Which of 14 crystals of space group Cm has a density of 3.3 g/cm³, within 0.2 g/cm³? To find out, I calculated the density with LDA in CP2K for one candidate after another. For all candidates the mean atomic mass was known beforehand, as listed here.

```
candidate      mean atomic mass (u)
GaSbAs2                          85
Si11Ge                           32
BiSbCl                          122
ScAl2InS6                        41
Ge2SnTe3                        108
ZnHg3Te2Se2                     135
Ge2SnS3                          60
AlGa3InAs3P2                     64
GaIn2As2P                        80
Si13Ge                           31
In2Sb2Te3S3                      95
Sc2AlGaN4                        30
Ge2SnSe3                         83
Ge2BiSbTe2Se3                   108
```

In my earlier results for crystals of space group Cm, those with a higher mean atomic mass mostly also have a higher density. I used this to guide the choice, but only within crystals of space group Cm.

1. I calculated Ge2BiSbTe2Se3 first. The result was 6.6 g/cm³.
2. Since the result was too high, the next candidate needed a lower mean atomic mass. I chose Si11Ge, with 32 u, and got 2.7 g/cm³.
3. A straight line through the last two results puts the target at a mean atomic mass of about 44 u. Of the candidates left, ScAl2InS6 comes nearest with 41 u, and it gave 3.4 g/cm³.

The value is close enough to 3.3 g/cm³, so this crystal is the one I wanted, found after three runs.